Our task is to find, among 12 crystals that contain lithium, a crystal with a band gap of 2.584 eV, within 0.100 eV. Each candidate is calculated in turn with PBEsol, using VASP.

Before starting, we list the formation energy of each candidate, which is known from earlier calculations.

| candidate | formation energy (eV/atom) |
|---|---|
| LiCuI2 (Pmn2_1) | -0.8140 |
| LiNbAg2S4 (P-42m) | -0.7046 |
| CaLiAlF6 (P-31m) | -3.2815 |
| Li2PdBr4 (P4/mmm) | -1.0313 |
| LiAlSn2O6 (R3) | -2.1147 |
| LiNbSe3 (R-3c) | -0.7063 |
| Li2VFeS4 (C2/m) | -0.9596 |
| LiInO2 (P4_12_12) | -1.7224 |
| Cs2LiInI6 (P4/mmm) | -1.2078 |
| Li2Eu (cubic Laves) | 0.0177 |
| LiIn2Ru (Heusler) | -0.1611 |
| Li2LuBiS4 (C2/m) | -1.3191 |

Our choice is guided by earlier results for crystals that contain lithium, in which a higher formation energy mostly went along with a smaller band gap.

1. We start with LiInO2, whose band gap comes out as 1.722 eV.
2. Since the value is too low, the search turns to a lower formation energy, choosing LiAlSn2O6 (-2.1147 eV/atom). It gives 2.494 eV.

Since this is within the tolerance of the target, this crystal is the one we were looking for.